# Adjusting the biaxial strain in the (001) plane to give BaTiO3 (cubic perovskite) a chosen mean nearest-neighbour distance

For BaTiO3 (cubic perovskite), the task is to find the biaxial strain in the (001) plane at which the mean nearest-neighbour distance comes to 2.1888 Å, give or take 0.0008 Å. The runs were done with PBE in Quantum ESPRESSO. Since the calculations can only be done at 0, +1, +2 and +3 %, the question really comes down to which of these settings gets closest.

The first run, at 0 %, gives 2.1803 Å. The current result is too low, and stretching a crystal usually moves its atoms apart. Putting those two together, the next setting to try was +1 %. It gave 2.1835 Å.

The last two points, joined by a straight line, hit the target at about +2.7 %. The nearest setting to that is +3 %, which comes out at 2.1913 Å. Drawing a straight line through the last two results puts the target at roughly +2.4 %. The closest setting I could use is +2 %, and it gives 2.1873 Å. Neither +2 % nor +3 % gives a value within the tolerance, although the target of 2.1888 Å lies between their results and they are adjacent settings. The closest is +2 %, with 2.1873 Å. A linear estimate places the target at about +2.4 %.